Our question: among 12 crystals that contain strontium, which one has a minimum direct gap of 3.191 eV, to within 0.100 eV? Each candidate is calculated separately with WC in SIESTA. From earlier calculations, we already know the formation energy of each candidate. They are listed here.

```
candidate	structure	formation energy (eV/atom)
SrHfO3	cubic perovskite	-3.55
Sr2AsBr	R-3m	-1.80
SrCdF4	P4/mmm	-3.15
SrHfO2F2	R3m	-3.73
SrLi4N2	I4_1/amd	-0.65
Sr2SO	R-3m	-2.64
Sr2LaTaO6	Pmm2	-3.20
Sr2HfTiO6	I4/m	-3.58
SrO	P6_3/mmc	-2.89
SrHfO3	P4/mbm	-3.57
SrO	rock salt	-2.98
Sr2MgB2O6	C2/m	-2.96
```

Among crystals that contain strontium, earlier results show that the minimum direct gap is mostly smaller when the formation energy is higher. This guides our choice of candidate. The first candidate is Sr2AsBr, and its minimum direct gap comes out as 1.422 eV. We are below the target, so we go to SrCdF4, whose formation energy of −3.15 eV/atom is lower. This gives 4.225 eV. From a linear estimate through the last two points, the target lay near a formation energy of −2.65 eV/atom. The nearest candidate left was Sr2SO, with −2.64 eV/atom. Its result was 2.691 eV. If the formation energy and the result were linked by a straight line, the target would sit at about −2.81 eV/atom. We choose SrO (P6_3/mmc), whose formation energy of −2.89 eV/atom is closest, and get 2.658 eV. This is a reminder that a rule of thumb can fail: SrO (P6_3/mmc) took us further from the target. The formation energy is not the only factor, so we keep searching. To bring the value up toward the target, we try SrO (rock salt), with a lower formation energy of −2.98 eV/atom. The result is 3.260 eV. We are now close enough to the target of 3.191 eV, and this crystal is the one we wanted.